The task: find, among 9 crystals that contain lanthanum, a crystal whose band gap equals 2.84 eV to within 0.10 eV. LDA calculations in CP2K handle one candidate at a time. The calculations start from structures already relaxed with r2SCAN. The candidates and their known mean atomic masses:

```
candidate    structure  mean atomic mass (u)
LaAl2BiO6       P4/mmm                    50
LaYAl2O6           R32                    38
LaSc3Bi2O9          Cm                    56
LaCrS3            R-3c                    57
La2NiSnO6       P4/mmm                    55
La4NiO8           Cmmm                    57
NaLaTi2O6        Fm-3m                    35
LaVO4         I4_1/amd                    42
La3Al4BiO12      Im-3m                    46
```

For crystals that contain lanthanum, earlier results link a higher mean atomic mass mostly to a smaller band gap. We pick candidates with this in mind.

We start with La3Al4BiO12, which gives 3.64 eV. The result exceeds the target. Next comes LaAl2BiO6, whose mean atomic mass is higher at 50 u, and it yields 2.78 eV. The answer is LaAl2BiO6: its value of 2.78 eV meets the target of 2.84 eV after two runs.